Finding the pressure that gives LuGaSn (Imma) a target lattice parameter b

The task is to find the pressure at which LuGaSn (Imma) has a lattice parameter b of 6.51 Å, to within 0.03 Å. The lattice parameter b is calculated with MACE-MPA-0 in MACE 0.3.16. Runs are possible at 0, 1.5, 3 and 4.5 GPa and at no other setting.

A first run is made at 0 GPa, and it gives 6.68 Å. The value so far is too high. Since pressure usually shortens the lattice parameters, the next setting to try is 3 GPa, which gives 6.32 Å. A linear estimate based on the last two runs gives about 1.4 GPa. Running at the nearest setting, 1.5 GPa, yields 6.50 Å. No more runs are needed, since this result is within the tolerance of the target.